We search 9 crystals with the Heusler structure for a density of 11.693 g/cm³, within 0.200 g/cm³, running LDA in GPAW 26.7.0 on a single candidate at each step. The following table gives the mean atomic mass of the candidates, known before the search.

| candidate | mean atomic mass (u) |
|---|---|
| LuZrRu2 | 117 |
| Ta2ZnMo | 131 |
| MnGa2Ni | 63 |
| TiTaMo2 | 105 |
| TiAlCu2 | 50 |
| ZrInCu2 | 83 |
| TiGaCu2 | 61 |
| ZrAlCu2 | 61 |
| TiInCu2 | 72 |

Among crystals with the Heusler structure, a higher mean atomic mass mostly goes with a higher density, according to earlier results. The search uses this to choose among the candidates.

First, we calculate MnGa2Ni and obtain 9.044 g/cm³. Too low, so we turn to TiTaMo2, whose mean atomic mass of 105 u is higher. It gives 11.329 g/cm³. From a straight line through the two latest points, the target lies at a mean atomic mass of about 112 u. Among the rest, LuZrRu2 with 117 u is closest. It returns 11.614 g/cm³. The search therefore ends with this crystal as the one sought.